## Finding the thickness of a film with (110) faces that gives MgSe (zinc blende) its desired electron affinity

The aim here is to find the thickness of a film with (110) faces at which MgSe (zinc blende) attains an electron affinity of 3.024 eV, to within 0.008 eV. The answer comes from calculations with HSE06@PBE, run in GPAW. The geometries were not optimised in these calculations but taken from an earlier relaxation with r2SCAN. Calculations are available only at the following settings: 4.2, 8.4, 12.6 and 16.8 Å.

The first run, at 16.8 Å, gives 3.190 eV. With the extreme setting of the first run giving too high a result, every remaining candidate lay on a single side of it. Of these, 8.4 Å was tried next, and the calculation returned 3.130 eV.

Direction correct, distance too short: the next run goes on to 4.2 Å and gives 3.024 eV. With this result inside the tolerance, the search is complete after three runs.